## Search among crystals that contain phosphorus for a given Young's modulus

With r2SCAN in the unnamed plane-wave code, 10 crystals that contain phosphorus are calculated one at a time until a Young's modulus within 9 GPa of 389 GPa is found. Values of volume per atom from earlier calculations are given for all candidates in the table below.

| candidate | structure | volume per atom (Å³) |
|---|---|---|
| Ga2SbP | P-4m2 | 24.293 |
| AlGaPN | P222_1 | 15.135 |
| In3AsPN | P3m1 | 22.995 |
| MoP2 | C2/m | 14.640 |
| AlInAsP | Pmm2 | 24.184 |
| Al2Ga2AsP3 | Fmm2 | 20.987 |
| WP | WC type | 14.460 |
| GaInP2 | Cm | 22.867 |
| Na3PSe2S2 | Fmm2 | 22.984 |
| GaAlP2 | P3m1 | 20.426 |

For crystals that contain phosphorus, previous results show that the Young's modulus is mostly lower where the volume per atom is larger. The next candidate is chosen with this in mind.

The search starts with GaAlP2, which gives 133 GPa. Too low. Moving to a smaller volume per atom, the search takes WP, whose volume per atom is 14.460 Å³, and obtains 390 GPa. That identifies the crystal in question, and the search stops here.